**Determination of the pressure at which CaMg2Bi2 (P-3m1) attains a specified density**

The pressure at which the density of CaMg2Bi2 (P-3m1) reaches 5.929 g/cm³, within 0.030 g/cm³, is sought. It is determined by calculations with PBEsol in SIESTA. The available settings are restricted to 0, 1, 2 and 4 GPa.

Starting at 0 GPa, the calculation yields 5.642 g/cm³.

The current value being too low, the next setting is taken on the side indicated by the fact that pressure raises the density. At 2 GPa, 5.912 g/cm³ is found.

Agreement with the target within the tolerance is reached, and the search is closed, two runs having been made.